Search for a target mean nearest-neighbour distance among crystals that contain titanium

The aim is a crystal among 9 crystals that contain titanium whose mean nearest-neighbour distance is 2.1179 Å, within 0.0090 Å. The mean nearest-neighbour distance is obtained with SevenNet-l3i5 in SevenNet for one candidate after another.

For each candidate, the mean atomic mass is known in advance:

```
candidate,structure,mean atomic mass (u)
ZrTi3O8,P-4m2,30.23
SrCaTi4Pb2O12,I4/mmm,46.28
Ti4AlN5,R-3m,28.85
Ti4AsC,I-4m2,46.40
Sr2CaTi3O9,P4/mmm,33.53
BaSrTi2O6,Pmma,41.67
TiTaSi4,Amm2,56.86
TiSnPb2O6,I4/m,67.70
TiSn2O6,C222,42.36
```

Among crystals that contain titanium, a higher mean atomic mass has mostly gone with a larger mean nearest-neighbour distance in earlier results. The search uses this to pick the next candidate.

The search starts with BaSrTi2O6, which gives 2.1477 Å. This is too high, so a crystal with a lower mean atomic mass is next: Sr2CaTi3O9, at 33.53 u. It gives 2.1179 Å. This is the crystal that was looked for, and the search ends.